The strain along [0001] under uniaxial stress needed for a set volume per atom of SiGe3 (P-6m2)

Which strain along [0001] under uniaxial stress brings the volume per atom of SiGe3 (P-6m2) to 21.54 Å³ within 0.03 Å³? LDA runs in VASP 6.6.1 decide it. Only -2, -1, 0, +1 and +2 % are available as settings.

First run at +1 %: 21.95 Å³. Stretching a crystal usually gives it more volume. With the value too high, this points to -1 %, which gives 21.66 Å³.

By a linear estimate the target lies at about -1.8 %. Next run at -2 %, the nearest setting: 21.53 Å³. That meets the target of 21.54 Å³ within tolerance after three runs. Search complete.